The target is a transverse strain of 0.420 % for ScN (rock salt), with a tolerance of 0.040 %. The setting varied is the strain along [111] under uniaxial stress. Each run uses LDA in CP2K. Runs were possible only at the settings -2, -1, +1 and +2 %.

Run one is at +1 %, with a result of -0.180 %. The result so far is too low. It is known that a crystal that is stretched in one direction usually shrinks across it. The next run therefore uses -1 %. It gives 0.192 %. By a linear estimate, the target lies at roughly -2.2 %. The run is made at -2 %, the nearest available setting. It returns 0.397 %. The tolerance is met, and the search stops after three runs.